We search for the biaxial strain in the (001) plane that brings the mean nearest-neighbour distance of In2Cu3Ag (Amm2) to 2.6695 Å, with a tolerance of 0.0020 Å. Each run uses PBEsol in VASP. The choice of settings is limited to -1.2, 0, +1.2 and +2.4 %.

A first run at +2.4 % returns 2.6789 Å. The value so far is too high. Since stretching a crystal usually moves its atoms apart, the next run uses +1.2 %. It gives 2.6696 Å. The deviation from the target of 2.6695 Å is within the tolerance, so no further runs are needed.